The share of S replaced by Te is sought at which the mean nearest-neighbour distance of Mo2SeS3 (single layer) comes to 2.615 Å, to within 0.010 Å. Runs use PBEsol with VASP 6.6.1. The answer is limited to the computed settings, which are 0, 16.7, 66.7, 83.3 and 100 %.

Starting at 0 %, the run gives 2.409 Å. Because the first run, at the end of the range, gave too low a value, all remaining candidates lie on one side. The next is 66.7 %, with a result of 2.515 Å. The last step went the right way but not far enough, so 83.3 % is next. It gives 2.551 Å. Right direction, not far enough: the next run is at 100 %, giving 2.613 Å. This is within the tolerance of the target, and the search ends after four runs.

The runs described above appear in the following table in order of execution.

```
share replaced (%)	mean nearest-neighbour distance (Å)
0	2.409
66.7	2.515
83.3	2.551
100	2.613
```